This section determines the biaxial strain in the (001) plane at which the density of Hf4N3 (I4/mmm) reaches 13.351 g/cm³, within 0.020 g/cm³. The answer is obtained from SevenNet-l3i5 calculations in SevenNet 0.13.0. The available runs are restricted to the settings -1, -0.5, 0, +0.5 and +1 %.

The initial run is made at 0 % and gives 13.437 g/cm³. It is known that stretching a crystal usually lowers its density. With the present value too high, the appropriate next setting is +1 %, and it gives 13.281 g/cm³.

The last two results, joined by a straight line, reach the target at roughly +0.55 %. At +0.5 %, the nearest available setting, the result is 13.358 g/cm³. This lies within the tolerance, and the search is complete after three runs.